Search over strain along [0001] under uniaxial stress for a target volume per atom in Ga5As2P3 (R3m)

For Ga5As2P3 (R3m), the goal is a volume per atom of 20.954 Å³ within 0.010 Å³, and the strain along [0001] under uniaxial stress that gives it is sought through PBEsol calculations in VASP. Only the settings -1, -0.5, 0, +0.5 and +1 % were available for the runs.

Starting at 0 %, the calculation gives 21.084 Å³. The value so far is too high. Since stretching a crystal usually gives it more volume, the next setting is -0.5 %, which gives 21.017 Å³. Drawing a straight line through the last two results puts the target at about -0.97 %. Of the available settings, -1 % is nearest, and it gives 20.953 Å³. Here the target of 20.954 Å³ is met within the tolerance, after three runs in total.